### Using strain along [010] under uniaxial stress to adjust the transverse strain of LiNbO3 (C2/m)

Calculations with LDA in SIESTA 5.4.2 are used to answer one question: at which strain along [010] under uniaxial stress does LiNbO3 (C2/m) reach a transverse strain of -0.122 %, within 0.030 %? Runs can only be made at -1.6, -0.8, +0.8 and +1.6 %.

A first calculation at -1.6 % gives 0.306 %.

Here the result is too high. Since a crystal that is stretched in one direction usually shrinks across it, we can tell where to look rather than guess. The next run uses +0.8 %, and it yields -0.111 %.

That value is near enough to the target, so we stop after two runs.